This workflow searches for the biaxial strain in its plane that brings the maximum zone-centre phonon frequency without LO shift of CdBr2 (single layer) to 160.9 cm⁻¹ (tolerance 0.5 cm⁻¹). Each run is a PET-OMat-S calculation in UPET 0.3.1. The workflow supports runs at the following settings only: -0.75, 0, +0.75 and +1.5 %.

At 0 %, the initial run yields 167.1 cm⁻¹. Since the value is too high and one run gives no sense of direction, -0.75 % is tried next. The result is 170.2 cm⁻¹. Drawing a straight line through the two most recent points suggests about +1.50 %. The closest setting that can be used is +1.5 %, yielding 160.7 cm⁻¹. The result is close enough to 160.9 cm⁻¹, and the search stops here after three runs.